We look for the pressure at which NiSi2 (fluorite) has a Fermi velocity of 6.387 ×10⁵ m/s, within 0.030 ×10⁵ m/s, and run PBE calculations in SIESTA to find it. A run is possible at 0, 4, 8, 12 and 16 GPa, and at no setting in between or beyond.

At 0 GPa, the first calculation yields 6.966 ×10⁵ m/s. A value that is too high at the outermost setting leaves only one direction open. The search therefore tries 8 GPa next and obtains 6.637 ×10⁵ m/s.

That step points the right way but falls short, so we go further, to 12 GPa, which yields 6.489 ×10⁵ m/s. A straight line through the last two runs reaches the target at about 14.8 GPa. The nearest available setting is 16 GPa, which gives 6.372 ×10⁵ m/s. This lies within the tolerance, so the search stops.